Target: a minimum direct gap of 0.94 eV, within 0.08 eV, from a pool of 9 crystals that contain zinc. Each run covers one candidate, using PBE in FLEUR MaX-R8.1. Structural relaxation was done separately, with r2SCAN.

The table below lists the mean atomic mass of each candidate, which is already known.

<table>
<tr><th>candidate</th><th>mean atomic mass (u)</th></tr>
<tr><td>ZnGa2S4 (I-4)</td><td>48</td></tr>
<tr><td>Ca2ZnN2 (I4/mmm)</td><td>35</td></tr>
<tr><td>Mg2ZnO3 (P-3m1)</td><td>27</td></tr>
<tr><td>ZnCdSeS (Pm)</td><td>72</td></tr>
<tr><td>ZnSiN2 (R-3m)</td><td>30</td></tr>
<tr><td>ZnGeO2 (Cmmm)</td><td>43</td></tr>
<tr><td>ZnIn4CdO8 (F-43m)</td><td>55</td></tr>
<tr><td>Ca2ZnP2 (I4/mmm)</td><td>41</td></tr>
<tr><td>LiZnSb (P6_3mc)</td><td>65</td></tr>
</table>

For crystals that contain zinc, earlier results mostly pair a higher mean atomic mass with a smaller minimum direct gap. Candidates are picked with this in mind. For ZnGa2S4, the first candidate, the result is 2.41 eV. Above target, so we choose a higher mean atomic mass. ZnCdSeS (72 u) gives 0.92 eV. This crystal is the one sought, so the search ends after two runs.